I wanted to find which of 16 crystals that contain gallium has a Young's modulus of 92.1 GPa, within 5.0 GPa, calculating the Young's modulus for one candidate at a time with PET-OMAD-S in UPET 0.3.1.

The table below gives the formation energy of each candidate, taken from earlier calculations.

```
candidate,formation energy (eV/atom)
Y3Sc2GaN6 (P3m1),-1.5993
Ga6SbAsP4 (C222),-0.3108
Ga5AsP4 (R3m),-0.3794
GaInSb2 (F-43m),-0.0805
Ga5SbAs2P2 (I-4m2),-0.2811
AlGa3SbAs3 (Cm),-0.2693
Al3Ga2Sb4As (Cm),-0.1564
GaP (wurtzite),-0.3967
GaAlSb2 (F-43m),-0.1191
GaInN2 (Pmc2_1),-0.2860
Ga3InB2Sb6 (P3m1),0.2195
Al2GaSbAs2 (Cm),-0.2785
GaIn3As2P2 (R3m),-0.2066
Ga3InBiSb2P (Cm),-0.0729
AlGa2BAs4 (P3m1),-0.1083
AlGa3Sb4 (P-43m),-0.1203
```

Among crystals that contain gallium, earlier results indicate that a higher formation energy usually comes with a lower Young's modulus. This tells me which candidate to try.

My first calculation was for Ga3InBiSb2P. It gave 59.4 GPa.

The result is below the target. Next came Ga6SbAsP4, with a lower formation energy of −0.3108 eV/atom, which gave 101.5 GPa.

A straight line through the last two results puts the target at a formation energy of about −0.2577 eV/atom. Of the remaining candidates, AlGa3SbAs3 comes nearest (−0.2693 eV/atom), and it gave 87.8 GPa.

This crystal is the one I was looking for.